The minimum direct gap of LiZnP (half-Heusler) depends on the pressure. The aim is a value of 2.113 eV, within 0.030 eV. The runs use PBEsol+D3(BJ) in GPAW 26.7.0. Calculations are available only at 0, 4, 8 and 12 GPa.

A first calculation at 8 GPa yields 2.337 eV. This is above the target. A second point is needed to see the trend. At 12 GPa the value is 2.537 eV. A linear estimate from the last two runs puts the target near 3.5 GPa. The closest setting that can be used is 4 GPa. The run there gives 2.110 eV. The result at 4 GPa, 2.110 eV, meets the target. No further run is needed.